## The biaxial strain in the (110) plane at which MgO (rock salt) attains a given maximum zone-centre phonon frequency without LO shift

For MgO (rock salt), the aim is a maximum zone-centre phonon frequency without LO shift of 363.3 cm⁻¹, within 1.0 cm⁻¹, by adjusting the biaxial strain in the (110) plane. Each run is calculated with PBE in SIESTA 5.4.2. Runs could be performed at -0.8, 0, +0.8 and +1.6 % and at no other settings.

At 0 %, the first run yields 376.0 cm⁻¹. The value is too high, but one run cannot show the direction. A second run at -0.8 % gives 405.1 cm⁻¹.

The last step went the wrong way, so the next run is at +1.6 %, on the other side. It gives 363.1 cm⁻¹. This is close enough to the target, and three runs suffice.